### Selecting from crystals of space group I-42m by formation energy

We search 10 crystals of space group I-42m for a formation energy of −1.138 eV/atom within 0.100 eV/atom, calculating each candidate separately with MACE-MPA-0 in MACE. The following table lists the mean nearest-neighbour distance for each candidate, taken from earlier calculations.

| candidate | mean nearest-neighbour distance (Å) |
|---|---|
| Li2CoSnS4 | 2.342 |
| Mg2AlCuS4 | 2.336 |
| HfTiGe2O8 | 1.871 |
| Cu2HgSiTe4 | 2.628 |
| Mn4CoNiCu2Sb4 | 2.561 |
| LuYAl2O6 | 1.967 |
| SrAl2SnO6 | 2.003 |
| Au2HgSiSe4 | 2.460 |
| LaYTi2O6 | 2.094 |
| Be3CdO4 | 1.755 |

Among crystals of space group I-42m, a larger mean nearest-neighbour distance mostly goes with a higher formation energy, according to earlier results. The search uses this to pick candidates.

1. The first candidate is SrAl2SnO6, with a formation energy of −2.548 eV/atom.
2. That is too low, so the next candidate has a larger mean nearest-neighbour distance: Mg2AlCuS4, at 2.336 Å. It gives −1.109 eV/atom.

With this result inside the tolerance, the search is complete.